The aim here is to find the biaxial strain in the (001) plane at which the band gap of ZrHfO4 (P2_1) comes to 3.760 eV, within 0.010 eV. Each step is a PBEsol calculation run in GPAW 26.7.0. Calculations are available only at -3.6, -2.4, -1.2 and 0 %, so the answer has to be one of these settings.

Starting at 0 %, we find 3.674 eV. The first run used a setting at the end of the available range, and its result was too low. Only settings on one side therefore remain, and the next to try is -2.4 %, which gives 3.760 eV. This is within the tolerance, so the search ends here.